At which biaxial strain in the (0001) plane does the volume per atom of MgZnSn2O6 (R3) reach 11.9 Å³, within 0.1 Å³? This is determined by calculations with rigid-ion Morse in LAMMPS. Only the settings 0, +1.2, +2.4 and +3.6 % are available for calculation.

A first run at 0 % gives 11.3 Å³.
Because stretching a crystal usually gives it more volume, and the value obtained so far is too low, the search was moved to +2.4 %. This run gave 11.7 Å³.
By a straight line through the two latest results, the target lies at about +3.6 %. The run at +3.6 %, nearest to it, gives 11.9 Å³.
This falls within the tolerance, so no further settings were tried.